For Cd2Rh (P4/mmm), which biaxial strain in the (001) plane gives a Fermi velocity of 7.281 ×10⁵ m/s? A result within 0.040 ×10⁵ m/s counts. We find out with PBE in FLEUR. The crystal structures were relaxed beforehand with a different method, PBEsol. The calculations can be done at -0.8, 0, +0.8 and +1.6 %. No other settings are available.

We start at -0.8 %. The result is 7.835 ×10⁵ m/s. The first run sat at one end of the settings, and the value was too high. There is nowhere to go but the other way. So the next run uses +0.8 %, which gives 7.269 ×10⁵ m/s. The search ends here, after two runs, since this result meets the target within the tolerance.